At what biaxial strain in the (0001) plane does the density of MoSe2 (R3m) reach 7.24 g/cm³ within 0.02 g/cm³? Runs with PBE+D3(BJ) in the unnamed plane-wave code settle this. Calculations are available only at -1.5, -0.75, 0, +0.75 and +1.5 %, so the answer must be chosen from these settings.

At 0 %, the starting point, the result is 7.14 g/cm³. Because stretching a crystal usually lowers its density, a value that is too low calls for a move to −1.5 %. That setting gives 7.29 g/cm³. A straight line through the last two runs reaches the target near −1.00 %. The nearest available setting, −0.75 %, gives 7.21 g/cm³. With 7.24 g/cm³ lying between the results for the adjacent settings −1.5 % and −0.75 %, and neither result within the tolerance, no setting qualifies. The result for −0.75 %, 7.21 g/cm³, is the closest. Linear interpolation suggests about −1.03 % as the setting that would reach the target.